At what biaxial strain in the (001) plane does the strain normal to the plane of Al2O3 (C2/m) reach -1.1 %, to within 0.1 %? Calculations with CHGNet 0.3.0 in the chgnet package answer the question. Any answer has to come from a short list, since runs are available at -1.6, -0.8, +0.8 and +1.6 % and nowhere in between.

We begin at +0.8 %, which yields -0.5 %. So far the value is too high. Since a crystal that is stretched in a plane usually gets thinner across it, the next setting to try is +1.6 %, which gives -1.0 %. The result is within the tolerance, so the search finishes after two runs.